Goal: a density of 5.35 g/cm³ (within 0.01 g/cm³) for Si3Ge3N8 (Imm2), to be reached by adjusting the biaxial strain in the (100) plane. All runs used r2SCAN in VASP 6.6.1. We could run the calculations at 0, +0.75, +1.5 and +2.25 %, and at no other settings.

Started at +2.25 %. Result: 5.22 g/cm³. Since the value was too low and stretching a crystal usually lowers its density, the setting was moved to +0.75 %. That run gave 5.35 g/cm³. This result was close enough to the target of 5.35 g/cm³, within the tolerance, and the search was finished.